Question: at which biaxial strain in its plane does the band gap of ZrSn3S8 (single layer) reach 0.647 eV, within 0.006 eV? Answered by calculations with LDA in GPAW 26.7.0. Structures: relaxed with r2SCAN before these calculations. The admissible settings are -2.4, -1.2, 0, +1.2 and +2.4 %, and no others.

Run 1 (0 %): 0.616 eV. The result falls short of the target. To find the direction, a second run is made at +2.4 %, giving 0.682 eV. A straight line through the last two runs reaches the target at about +1.1 %. The nearest available setting is +1.2 %, which gives 0.648 eV. This is close enough to the target, and the search ends here after three runs.